**The thickness of a film with (11-20) faces at which MgZnCdO3 (P3m1) reaches a given minimum direct gap**

At what thickness of a film with (11-20) faces does the minimum direct gap of MgZnCdO3 (P3m1) come to 1.31 eV, within 0.02 eV? This is answered by calculations with vdW-DF-C09, carried out in SIESTA. Before these calculations, all structures were relaxed with a different method, PBE. The settings covered by the runs are 5, 6.7, 8.4 and 10.1 Å. No other settings can be checked with this data.

Starting at 5 Å, the calculation gives 1.54 eV. The first run used a setting at one end of the available range, and its value came out too high. Only settings on one side of it remain, so the next run uses 8.4 Å. It gives 1.30 eV. This meets the target of 1.31 eV within the tolerance. The search took two runs in total.